Finding a crystal with a chosen band gap among crystals of space group P-6m2

Calculations with PBE0@PBE in GPAW are used to find, among 10 crystals of space group P-6m2, one whose band gap is 2.0 eV within 0.1 eV. Candidates are taken one at a time. All crystal structures were relaxed beforehand with r2SCAN.

The table below gives the known mean atomic mass of each candidate.

| candidate | mean atomic mass (u) |
|---|---|
| NaCa4AsO3 | 34.02 |
| Mg2ZnO3 | 27.00 |
| Ca2ZnO3 | 32.26 |
| Ba2TlPCl2 | 96.82 |
| Lu2BeP2S | 75.49 |
| La2HfS2N2 | 78.35 |
| KCa4AsO3 | 35.81 |
| CsCa4AsO3 | 46.24 |
| Y2BeP2S | 46.81 |
| RbCa4AsO3 | 40.97 |

Among crystals of space group P-6m2, a higher mean atomic mass has mostly gone with a smaller band gap in earlier results, and the choice of candidates is guided by this. For Mg2ZnO3, the first candidate, the band gap comes out at 4.5 eV. Since the result exceeds the target, Ba2TlPCl2 is chosen next for its higher mean atomic mass of 96.82 u. Its value is 2.0 eV. That is within the tolerance: Ba2TlPCl2 gives 2.0 eV, and two runs were needed in all.